SevenNet-l3i5+D3(BJ) calculations in SevenNet are used to find, among 10 crystals of space group R-3, one with an elastic constant C12 of 21 GPa. A result within 4 GPa counts as a match. Candidates are calculated one by one.

Earlier calculations give the volume per atom of each candidate. They are listed below.

```
candidate,volume per atom (Å³)
Ba2Hf7Se16,25.5
SiSbTe3,30.7
La2ScAlO6,12.1
Li2TaNbO6,10.8
ScInO3,12.4
Ba2Zr2Ti3O12,12.8
LuAl3O6,9.7
Ba2Hf7S16,22.2
Li8GeO6,8.0
LaTaPb2O6,15.5
```

Earlier results for crystals of space group R-3 show that a larger volume per atom mostly goes with a lower elastic constant C12. This guides the choice of candidates.

First candidate: La2ScAlO6, with an elastic constant C12 of 142 GPa. Above the target. The search turns to SiSbTe3, whose volume per atom is 30.7 Å³, a larger value. Its result is 20 GPa. That is close enough to 21 GPa. This crystal is the one looked for.